Finding the biaxial strain in the (001) plane that gives ZnHg2Pd (Pmm2) a set volume per atom

The volume per atom of ZnHg2Pd (Pmm2) depends on the biaxial strain in the (001) plane. We look for the setting that gives 17.66 Å³, within 0.02 Å³. Each run uses PBEsol in VASP. We can run the calculation only at -3, -1.5, 0, +1.5 and +3 %.

We begin with -1.5 %. This gives 17.38 Å³.

Our current result is too low. Because stretching a crystal usually gives it more volume, we choose 0 % next. That run gives 17.53 Å³.

We draw a straight line through the last two results. It hits the target near +1.3 %. We run at +1.5 %, the closest setting, and get 17.59 Å³.

Fit a straight line to the last two points. It predicts the target at about +3.3 %. At +3 %, the nearest setting, we obtain 17.67 Å³.

This meets the target of 17.66 Å³. The search ends.

Here are all the runs in order.

| strain (%) | volume per atom (Å³) |
|---|---|
| -1.5 | 17.38 |
| 0 | 17.53 |
| 1.5 | 17.59 |
| 3 | 17.67 |